Question: at which pressure does the linear thermal expansion coefficient at 300 K of HfAlPd2 (Heusler) reach 8.7 ×10⁻⁶/K, within 0.2 ×10⁻⁶/K? The answer is obtained from PBEsol calculations in VASP. Calculations are available only at 0, 4, 8 and 16 GPa.

An initial calculation at 0 GPa gives 11.8 ×10⁻⁶/K. The value from the first run, taken at the outermost setting, was too high. This left one side of the range open, and 4 GPa was tried next, with the result 10.0 ×10⁻⁶/K. By a linear estimate from the two latest runs, the target lies at about 6.9 GPa. The run is made at 8 GPa, the nearest possible setting, and gives 8.8 ×10⁻⁶/K. The deviation from the target 8.7 ×10⁻⁶/K is within the tolerance, so the search stops here.

Runs are tabulated below in the sequence in which they were performed.

```
pressure (GPa)  linear thermal expansion at 300 K (×10⁻⁶/K)
0                                                      11.8
4                                                      10.0
8                                                       8.8
```